**Finding the thickness of a film with (100) faces that gives Pb3O4 (Pbam) the wanted band gap**

For Pb3O4 (Pbam), we search for the thickness of a film with (100) faces that gives a band gap of 1.774 eV within 0.020 eV, calculating each setting with LDA in CP2K. The structures used here were not relaxed with the same method: they had been relaxed with HSE06 beforehand. Keep in mind that calculations are available only at 6.8, 10.2, 13.6 and 17 Å, so the answer has to be one of these settings.

Starting at 17 Å, we find 1.289 eV. A value that is too low at an extreme setting leaves only one direction open. Accordingly, 10.2 Å was examined next, and it gave 1.433 eV. Continuing in the same direction to 6.8 Å, we find 1.786 eV. This is within the tolerance, so the search stops here.